**The elastic constant C12 across crystals that contain scandium and the crystal closest to a target**

Which of these 12 crystals that contain scandium has an elastic constant C12 of 77.19 GPa, within 4.00 GPa? We calculate the elastic constant C12 one candidate at a time with PBE in VASP 6.6.1. Earlier calculations provide the mean nearest-neighbour distance for every candidate, listed in the following table.

| candidate | mean nearest-neighbour distance (Å) |
|---|---|
| YScN2 (P4/mmm) | 2.36 |
| Sc3InN4 (Pm-3m) | 2.29 |
| Sc2GaInO6 (P-3m1) | 2.09 |
| ScGaInN3 (P-3m1) | 2.23 |
| Sc2PBr3 (P4/mmm) | 2.67 |
| ScIn3N4 (Pm-3m) | 2.33 |
| ScAgPBr (R3m) | 2.62 |
| LiSc2Ga2 (P4/mbm) | 2.73 |
| Sc2PI3 (P4/mmm) | 2.83 |
| Sc2PCl3 (P4/mmm) | 2.54 |
| Sc2ZnN2F2 (F-43m) | 2.07 |
| ScH2Cl (P6/mmm) | 2.16 |

The choice follows a trend seen for crystals that contain scandium. Earlier results show that a larger mean nearest-neighbour distance mostly comes with a lower elastic constant C12.

For Sc2PI3, the first candidate, the elastic constant C12 is 23.93 GPa. That is too low, so the next pick has a smaller mean nearest-neighbour distance: Sc2PCl3, at 2.54 Å. It gives 25.57 GPa. Too low, which points to a smaller mean nearest-neighbour distance. ScIn3N4, at 2.33 Å, gives 119.04 GPa. A straight line through the last two results puts the target at a mean nearest-neighbour distance of about 2.42 Å. The nearest remaining candidate is YScN2, at 2.36 Å, and it gives 78.08 GPa. This is the crystal we were after, found after four runs.